For Ta3V7Ge6 (P-62m), the biaxial strain in the (10-10) plane is changed until the density comes to 9.281 g/cm³, within 0.030 g/cm³. Method: PBE. Program: CP2K 2026.2. Runs are available only at 0, +1.5, +3 and +4.5 %.

Starting at +3 % gives 8.891 g/cm³. The value so far is too low. Since stretching a crystal usually lowers its density, the next setting is 0 %. It gives 9.264 g/cm³. This is within the tolerance. The search ends.